This search looks for the pressure at which the density of H4SeC7 (Pbca) hits 2.121 g/cm³ to within 0.030 g/cm³, using rVV10 as implemented in the unnamed plane-wave code. Calculations can be done at 0, 1, 2 and 4 GPa, and at no other setting.

Starting point: 0 GPa, which gives 2.051 g/cm³. The value so far is too low. Since pressure raises the density, the next setting to try is 1 GPa, which gives 2.182 g/cm³. The search ends without a match. The target of 2.121 g/cm³ lies between the results for 0 GPa and 1 GPa, which are neighbouring settings, but neither result is within the tolerance. The closer one is 1 GPa, with 2.182 g/cm³. A straight line between the two results reaches the target at about 0.5 GPa.